Using PBEsol in VASP, I searched for the biaxial strain in the (001) plane at which FeNiB2 (Imma) has a volume per atom of 7.74 Å³, within 0.02 Å³. Settings other than 0, +1.5, +3 and +4.5 % could not be run, so only those values are covered.

A first run at +3 % yields 8.06 Å³. So far the result is too high, and stretching a crystal usually gives it more volume. That points to +1.5 %, and running it gave 7.90 Å³.

From a linear estimate through the last two runs, the target should be near 0.0 %. The closest available setting, 0 %, gives 7.75 Å³. That matches 7.74 Å³ within tolerance, so the search is done.